Which share of Ti replaced by Mo gives Ti3Co2Si3 (Cmcm) a mean nearest-neighbour distance of 2.3335 Å, within 0.0010 Å, is determined here by calculations with PBE in VASP 6.6.1. Runs could be performed at 0, 33.3, 66.7, 83.3 and 100 % and at no other settings.

To begin with, a run at 66.7 % gives 2.3450 Å.

With the result too high and no direction yet known, a second run is made at 33.3 %, giving 2.3466 Å.

Going the other way to 100 % gives 2.3335 Å, since the last step led away from the target.

The result falls within the tolerance, which concluded the search.